For In2AuSb2 (P-3m1), find the pressure at which the density comes to 9.07 g/cm³ within 0.02 g/cm³. Each run is a calculation with SevenNet-l3i5 in SevenNet. Results can be obtained for 0, 0.5, 1 and 2 GPa, and for no other settings.

Starting at 0.5 GPa, the result is 8.79 g/cm³. Known from physics: pressure raises the density. With the current value too low, the search moves to 2 GPa and obtains 9.07 g/cm³. The search therefore ends here, after two runs, with a result close enough to 9.07 g/cm³.